The aim here is to find the strain along [0001] under uniaxial stress at which Cs2GaAgCl6 (P-3m1) has a minimum direct gap of 2.355 eV, within 0.008 eV. The calculations use PBE+D3(BJ) in PySCF. These calculations start from structures that were relaxed with PBE beforehand. The available runs cover 0, +0.8, +1.6 and +2.4 %, and nothing in between or beyond.

The first run, at +1.6 %, gives 2.414 eV.

This is too high. A single run can't tell us which way to move, so the next run is at +2.4 %, giving 2.454 eV.

The last step went the wrong way, so the next run is on the other side, at +0.8 %. It gives 2.372 eV.

The last step went the right way but not far enough, so the next run goes further, to 0 %. It gives 2.330 eV.

This search has no setting that works. The target of 2.355 eV sits between the results for 0 % and +0.8 %, which are next to each other among the available settings, and neither is close enough. Of the two, +0.8 % comes nearest with 2.372 eV. A linear interpolation gives about +0.48 % for the target.